The question was which of 9 films with (110) faces would reach an electron affinity of 4.277 eV, to within 0.100 eV. To answer it, the electron affinity was calculated for one candidate after another with AM05, using SIESTA.

The table below lists the band gap of each candidate, taken from earlier calculations.

\begin{tabular}{lrrr}
\hline
candidate & crystal structure & film & band gap (eV) \\
\hline
InN(110) & zinc blende & 5.4 Å & 0.723 \\
BaO(110) & rock salt & 5.9 Å & 0.985 \\
ZnSnSb2(110) & I-42d & 8.8 Å & 0.166 \\
CsRbI2(110) & – & 11 Å, Rb at the surface & 3.689 \\
ZrNF(110) & half-Heusler & 3.6 Å & 3.480 \\
GaAs(110) & zinc blende & 10.0 Å & 0.858 \\
CsKI2(110) & – & 11 Å, K at the surface & 3.610 \\
Ba2PtH6(110) & Cmce & 8.2 Å & 2.171 \\
CsI(110) & – & 11 Å, Cs at the surface & 3.891 \\
\hline
\end{tabular}

Among films with (110) faces, a larger band gap had mostly come with a smaller electron affinity in earlier results, so this trend was followed when picking candidates.

For the first candidate, Ba2PtH6(110), the electron affinity was 1.322 eV. The value was too low. The next candidate therefore had a smaller band gap: ZnSnSb2(110), with 0.166 eV, which gave 4.252 eV. This identified the crystal that had been sought, so no more candidates were checked.